For TaCo3 (Cu3Au type), the aim is to find the pressure at which the density comes to 12.95 g/cm³, within 0.01 g/cm³, using PET-MAD-S 1.6 calculations in UPET 0.3.1. Only the settings 0, 1.5, 3 and 4.5 GPa were available for the runs.

At 0 GPa, the first run yields 12.72 g/cm³. It is known that pressure raises the density. With the present value too low, the next run therefore uses 3 GPa, which yields 12.87 g/cm³. From a straight line through the last two points, about 4.6 GPa should reach the target. Running at the nearest setting, 4.5 GPa, gives 12.95 g/cm³. This is within the tolerance, so the search ends here.